Which of 14 crystals of space group R-3m that contain molybdenum has a bulk modulus of 193 GPa, within 6 GPa? To find out, the bulk modulus is calculated with MACE-MPA-0 in MACE, one candidate at a time.

What earlier calculations tell us about the formation energy of the candidates is summarised in this table.

```json
[
  {"candidate": "AgMo", "formation energy (eV/atom)": 0.544},
  {"candidate": "CrMoN2", "formation energy (eV/atom)": -0.287},
  {"candidate": "Nb2V2MoC5", "formation energy (eV/atom)": -0.337},
  {"candidate": "NbMo3", "formation energy (eV/atom)": -0.066},
  {"candidate": "Ga2Fe3Mo3", "formation energy (eV/atom)": 0.007},
  {"candidate": "Cr4MoN5", "formation energy (eV/atom)": -0.352},
  {"candidate": "ZrMoN2", "formation energy (eV/atom)": -0.900},
  {"candidate": "In2Fe3Mo3", "formation energy (eV/atom)": 0.300},
  {"candidate": "Al2Fe3Mo3", "formation energy (eV/atom)": -0.083},
  {"candidate": "Hf2Nb2MoC5", "formation energy (eV/atom)": -0.598},
  {"candidate": "Cr7Mo6", "formation energy (eV/atom)": 0.095},
  {"candidate": "VMoN2", "formation energy (eV/atom)": -0.601},
  {"candidate": "Ti2Nb2MoC5", "formation energy (eV/atom)": -0.541},
  {"candidate": "Zr2TiMo2N5", "formation energy (eV/atom)": -1.104}
]
```

Earlier results for crystals of space group R-3m that contain molybdenum offer a useful guide: among them, a higher formation energy mostly goes with a lower bulk modulus. That pattern shapes the choice of which candidate to try.

1. The first candidate is NbMo3, and its bulk modulus comes out at 288 GPa.
2. That is too high, so the next candidate should have a higher formation energy: AgMo, with 0.544 eV/atom. It gives 149 GPa.
3. On a linear estimate from the last two results, the target lies at a formation energy near 0.351 eV/atom. In2Fe3Mo3, with 0.300 eV/atom, is the closest of the remaining crystals and gives 151 GPa.
4. That is too low, so the next candidate should have a lower formation energy: Ga2Fe3Mo3, with 0.007 eV/atom. It gives 190 GPa.

This is within the tolerance of the target value, so this crystal is the answer.